## Volume per atom of AlPO4 (I-4) as a function of biaxial strain in the plane normal to [001]

At what biaxial strain in the plane normal to [001] does the volume per atom of AlPO4 (I-4) equal 15.08 Å³ to within 0.09 Å³? This is determined by PBEsol calculations in the unnamed plane-wave code. Calculations are available only at the following settings: -2.34, 0, +0.26 and +4.61 %.

Run 1: at 0 %, result 15.65 Å³. It is known that stretching a crystal usually gives it more volume. With the present value too high, the next run uses -2.34 % and gives 15.08 Å³. The value at -2.34 %, 15.08 Å³, satisfies the target of 15.08 Å³.